So, for VO2 (P4_2/mnm): which strain along [110] under uniaxial stress brings its mean nearest-neighbour distance to 1.905 Å, to within 0.001 Å? We'll work it out with r2SCAN, using the unnamed code. The runs are limited to -2.25, -1.5, -0.75 and 0 %, with nothing in between.

We start at 0 % and get 1.910 Å.

We know that stretching a crystal usually moves its atoms apart. With the current value too high, the sensible next step is -1.5 %, and that gives 1.905 Å. So we're within the tolerance, and that ends the search.